Setting the mean nearest-neighbour distance of ZnSe (P4/nmm) through adjustment of the biaxial strain in the (001) plane

This section determines, by r2SCAN+D3(BJ) calculations in the unnamed code, the biaxial strain in the (001) plane that brings the mean nearest-neighbour distance of ZnSe (P4/nmm) to 2.5155 Å with a tolerance of 0.0010 Å. The available runs are restricted to -3, -1.5, 0, +1.5 and +3 %.

At -3 %, the starting point, the result is 2.4851 Å. The value so far is too low. Since stretching a crystal usually moves its atoms apart, the next setting lies on the side this indicates, and -1.5 % gives 2.4928 Å.

The last two points, joined by a straight line, meet the target at around +2.9 %. Taking the nearest available setting, +3 %, the result is 2.5150 Å. This falls within tolerance, so the search is complete after three runs.